# Adjustment of pressure to reach a target density in SiC (P6_3mc)

For SiC (P6_3mc), the pressure is sought at which the density equals 3.37 g/cm³ within a tolerance of 0.02 g/cm³. The density is calculated with PBE using the unnamed plane-wave code. Calculations are available only at -2, 0, 0.9, 2.1, 4.5, 9, 15, 22.5 and 30 GPa.

Initially, a run is made at 22.5 GPa. It returns 3.47 g/cm³.

Because pressure raises the density, a value that is too high points to 15 GPa as the next setting. This run gives 3.37 g/cm³. This lies within the tolerance, and no further runs are required.